The question is which of 8 crystals of four elements has an effective hole mass of 0.911 mₑ, within 0.040 mₑ. I calculate the effective hole mass for one candidate at a time with AM05 in SIESTA 5.4.2. I took the crystal structures from a previous relaxation with r2SCAN. Known values of the minimum direct gap, from earlier calculations, for each candidate:

```
candidate,minimum direct gap (eV)
Ba3SrTa2O9 (P6_3/mmc),3.81
HfSi2GeO8 (P3m1),4.56
TiSi2GeO8 (P3m1),4.56
LiLaTa2O7 (I-4m2),2.40
ZrSi2GeO8 (P3m1),4.60
AlGaB2N4 (R3m),3.73
Lu2YSc3O9 (P3m1),3.78
BaHfAs2O8 (P-3m1),3.93
```

I guide the choice by a trend seen in earlier results for crystals of four elements: those with a larger minimum direct gap mostly have a larger effective hole mass.

My first calculation is for TiSi2GeO8. It gives 1.797 mₑ. With the result above the target, I go to a smaller minimum direct gap and calculate AlGaB2N4 (3.73 eV). It gives 0.645 mₑ. From a straight line through the previous two points, I expect the target at a minimum direct gap of roughly 3.92 eV. I calculate BaHfAs2O8 (3.93 eV), the nearest one left, and obtain 1.868 mₑ. Drawing a straight line through the last two results gives a minimum direct gap of about 3.77 eV for the target. Of those left, Lu2YSc3O9 is closest, at 3.78 eV. The result is 0.914 mₑ. The result is close enough to 0.911 mₑ, so this crystal is my answer.